### What pressure gives Ba2Sc4ZrHfO12 (Pm) the wanted volume per atom

Target for Ba2Sc4ZrHfO12 (Pm): a volume per atom of 11.825 Å³, within 0.050 Å³. I vary the pressure and calculate each setting with optB88-vdW in SIESTA. I can only run the calculations at 0, 4, 8 and 16 GPa.

At 0 GPa the first run gives 12.851 Å³. The value so far is too high. Since pressure lowers the volume per atom, I moved to 4 GPa, which gives 12.546 Å³.

Taking the last two points as a straight line puts the target at roughly 13.5 GPa, so I go to 16 GPa, the nearest setting. It gives 11.811 Å³. This is close enough to 11.825 Å³, and the search ends.

For reference, here are all the runs, in the order I ran them.

```
pressure (GPa)  volume per atom (Å³)
0                             12.851
4                             12.546
16                            11.811
```